# Searching crystals of space group P3m1 that contain platinum for a given elastic constant C44

Target: an elastic constant C44 of 80 GPa, with a tolerance of 2 GPa, from a pool of 9 crystals of space group P3m1 that contain platinum. We calculate candidates one by one with PBEsol in VASP 6.6.1. Earlier calculations give the formation energy of each candidate. The table below lists them.

```
candidate,formation energy (eV/atom)
Ba2NiPtO6,-1.7222
Pt2Te2SeS,-0.3872
FeNiPt,-0.0447
Al3NiPt,-0.8020
Al3CuPt,-0.6071
AlCuPt2,-0.3263
NiPtRu2,0.0342
CoNiPt,0.0140
AlCuPt,-0.3463
```

In earlier results for crystals of space group P3m1 that contain platinum, the elastic constant C44 was mostly higher where the formation energy was higher. This tells us which candidate to try next.

1. We start with Al3CuPt: 73 GPa.
2. Too low, which points to a higher formation energy. Pt2Te2SeS, at -0.3872 eV/atom, gives 43 GPa.
3. The result for Pt2Te2SeS moved away from the target, against the rule of thumb, so formation energy is not all that counts. We continue. Since that is too low, we choose CoNiPt, with a higher formation energy of 0.0140 eV/atom, and obtain 93 GPa.
4. Drawing a line through the last two points, the target sits near a formation energy of -0.0903 eV/atom. FeNiPt comes closest with -0.0447 eV/atom and gives 80 GPa.

This is the crystal we were after, found after four runs.